Screening crystals that contain aluminium for a chosen value of band gap

Which of these 11 crystals that contain aluminium has a band gap of 2.81 eV, within 0.10 eV? I answered this with PBE+D3(BJ) calculations in GPAW 26.7.0, one candidate after another. I used structures relaxed with PBEsol as input for these calculations.

I already have the mean atomic mass for all candidates, as follows.

```
candidate     structure  mean atomic mass (u)
AlGa2InSe6           R3                  75.5
AlN           rock salt                  20.5
AlSbO4           P3_221                  35.5
Al3Ga3As2P4          Cm                  47.0
AlGaInSbN2           Cm                  60.2
Al2Ga2BiSb3        Pmm2                  96.0
AlGaAg2Se2S2         C2                  66.8
Al2GaP3            Imm2                  36.1
AlInSbAs            R3m                  84.6
AlIn2Sb3          I-4m2                 103.7
AlAg12SiSb2        Fmm2                  99.6
```

In earlier results for crystals that contain aluminium, the mean atomic mass and the band gap mostly move in opposite directions, with a higher mean atomic mass usually meaning a smaller band gap. This guides my choice.

1. My first calculation is for Al2Ga2BiSb3. The result is 0.18 eV.
2. To bring the value up I go to a lower mean atomic mass: Al3Ga3As2P4 at 47.0 u gives 1.41 eV.
3. The value falls short, so the next candidate is AlN, with the lower mean atomic mass of 20.5 u. I get 4.57 eV.
4. Going by a straight line through the last two results, the target lies near a mean atomic mass of 35.3 u. The closest remaining candidate is AlSbO4, at 35.5 u, which gives 2.77 eV.

That matches the target of 2.81 eV, so the search ends here after four runs.